Tuning the density of TiAl2 (Cmmm) by biaxial strain in the (001) plane

Search over biaxial strain in the (001) plane for TiAl2 (Cmmm). Target density: 3.564 g/cm³ within 0.007 g/cm³. Each run is a PBEsol calculation in GPAW 26.7.0. Calculations can be done for -1.5, -0.75, 0, +0.75 and +1.5 % and for no other settings.

At −1.5 %, the first calculation gives 3.686 g/cm³. The result is too high. From physics, stretching a crystal usually lowers its density. That points to −0.75 % as the next setting. −0.75 % gives 3.649 g/cm³. By a straight line through the last two results, the target lies near +0.97 %. +0.75 % is the closest setting available. It yields 3.579 g/cm³. The value moved toward the target but did not reach it. +1.5 %, further on, gives 3.545 g/cm³. The target 3.564 g/cm³ lies between the results for +0.75 % and +1.5 %. These two are neighbours among the available settings. Both results are outside the tolerance. The closest is +0.75 %, at 3.579 g/cm³. Linear interpolation puts the target at about +1.08 %.

All runs are listed below in the order they were made.

| strain (%) | density (g/cm³) |
|---|---|
| −1.5 | 3.686 |
| −0.75 | 3.649 |
| 0.75 | 3.579 |
| 1.5 | 3.545 |